Which share of Cd replaced by Mg brings the volume per atom of CdO (zinc blende) to 12.80 Å³ within 0.20 Å³? Runs with PBEsol in VASP answer this. The search is limited to 0, 25, 50, 75 and 100 %. Runs at other settings are not possible.

At 100 %, the first run gives 11.94 Å³. After a first run at the end of the range that came out too low, only one direction is left. 75 % gives 12.90 Å³. This is within the tolerance, so the search ends.